Our aim is a crystal with a mean nearest-neighbour distance of 2.35 Å, within 0.04 Å, among 12 crystals of space group Cm. We calculate candidates one after the other with r2SCAN in the unnamed code.

The table below lists the mean atomic mass of each candidate, which is already known.

| candidate | mean atomic mass (u) |
|---|---|
| SiGe4C7 | 33.6 |
| AlIn4Sb5 | 109.5 |
| CdCu2SnSeS3 | 66.7 |
| B2AsN | 27.6 |
| GaInAsP | 72.6 |
| GaB4As5 | 48.8 |
| VW2Si3Ge3 | 80.1 |
| Ti6TaVC4 | 47.3 |
| Mg2Cd2Te3S | 86.0 |
| ZnHg2Te2S | 125.6 |
| Zr4HfTiN6 | 56.3 |
| AlIn3N4 | 53.4 |

For crystals of space group Cm, earlier results show that the mean nearest-neighbour distance mostly rises with the mean atomic mass, with a higher mean atomic mass giving a larger mean nearest-neighbour distance. This steers the search.

First we calculate ZnHg2Te2S and obtain 2.52 Å. We are above the target and move to a lower mean atomic mass: AlIn4Sb5, at 109.5 u, yields 2.77 Å. For AlIn4Sb5, the value moves the wrong way despite its mean atomic mass. So mean atomic mass is not the only factor, and the search continues. To bring the value down, we take GaInAsP, a crystal with a lower mean atomic mass of 72.6 u. The result is 2.46 Å. A linear estimate from the last two results suggests a mean atomic mass of roughly 59.5 u. The closest remaining candidate is Zr4HfTiN6, with 56.3 u, whose calculation yielded 2.24 Å. The linear estimate through the last two points is a mean atomic mass of 64.4 u. The nearest candidate still open is CdCu2SnSeS3, with 66.7 u. The result is 2.37 Å. This crystal is the one the search looks for, so it ends here.